At which share of Co replaced by Ir does the volume per atom of AlCo (CsCl type) reach 11.2 Å³, within 0.1 Å³? Calculations with PBEsol in Quantum ESPRESSO 7.5 are used to find out. Calculations are available only at 0, 33.3, 66.7 and 100 %.

The first run, at 33.3 %, gives 12.0 Å³. The result lies above the target. To learn which way to move, a second run is made at 0 %. It gives 11.2 Å³. This is within the tolerance, and the search ends.